## Crystals of space group P2/c with a specified band gap

The task is to find, among 12 crystals of space group P2/c, one with a band gap within 0.100 eV of 1.502 eV. Each candidate requires a separate PBEsol calculation in Quantum ESPRESSO. For each candidate, the formation energy is available from earlier calculations. The values are these:

```
candidate  formation energy (eV/atom)
ZrSiO4                        -2.9672
In2AuSb2                      -0.0534
Ta3NbC4                       -0.6855
VGaO4                         -2.1642
TaInO4                        -2.4386
NiWO4                         -1.6938
LaNbO4                        -3.2316
ScNbO4                        -3.1776
HfSnO4                        -2.6633
TiSiO4                        -2.9000
YNbO4                         -3.2757
NbAlO4                        -2.8996
```

For crystals of space group P2/c, earlier results indicate that the band gap is mostly smaller where the formation energy is higher. The search uses this as a guide.

ScNbO4 is calculated first. Its band gap is 3.542 eV. Too high. Next: NiWO4, with a higher formation energy (-1.6938 eV/atom). Result: 0.397 eV. From a straight line through the two latest results, the formation energy sought is about -2.2151 eV/atom, so VGaO4, whose formation energy of -2.1642 eV/atom is nearest among those remaining, is calculated next. It gives 1.549 eV. The tolerance is met, and this crystal is the one looked for. The search took three runs.